This experiment determines, with PBE in Quantum ESPRESSO 7.5, the biaxial strain in the (001) plane at which V2AlO4 (I4_1/amd) has a mean nearest-neighbour distance within 0.001 Å of 1.860 Å. Only the settings -1.5, -1, -0.5 and 0 % are available for the calculations.

Starting at 0 %, the calculation yields 1.868 Å. At this stage the result is too high, and stretching a crystal usually moves its atoms apart. Setting -0.5 % is therefore run next. It gives 1.864 Å. Drawing a straight line through the two latest results puts the target near -1.00 %, so the next run is at -1 %. It gives 1.860 Å. The value is within the tolerance, which ends the search after three runs.

Each of the runs described is set out in the table that follows, in the order performed.

| strain (%) | mean nearest-neighbour distance (Å) |
|---|---|
| 0 | 1.868 |
| -0.5 | 1.864 |
| -1 | 1.860 |